The biaxial strain in the (0001) plane required for the mean nearest-neighbour distance of Ta4V6SiGe (P-3m1) to reach 2.5854 Å, within a tolerance of 0.0020 Å, is located by a series of PET-OMAD-S runs in UPET 0.3.1. Calculations were restricted to -1, 0, +1 and +2 %.

The first run, at 0 %, gives 2.5685 Å. +2 % was tried next, because the value so far was too low and stretching a crystal usually moves its atoms apart. It gave 2.5997 Å.

Linear estimation based on the last two runs gives a setting of about +1.1 %. The run at +1 %, the closest available, results in 2.5858 Å. The result falls within the tolerance, and the search was terminated at this point.